Biaxial strain in the (0001) plane as a handle on the volume per atom of AlAg (WC type)

Which biaxial strain in the (0001) plane gives AlAg (WC type) a volume per atom of 16.715 Å³, within 0.030 Å³? Calculations with SevenNet-0 in SevenNet 0.13.0 will tell us. Here the choice is fixed in advance: a run is possible at -2, -1, 0, +1 and +2 % and at no other setting.

Starting with +2 %, the result is 17.341 Å³. We are too high at this point. The physics helps here: stretching a crystal usually gives it more volume. So we move to 0 %, and that gives 17.003 Å³. From a linear estimate based on the last two runs, the target should be near −1.7 %, so the next run is at −2 %, the nearest available, giving 16.698 Å³. That is within the tolerance, so we stop.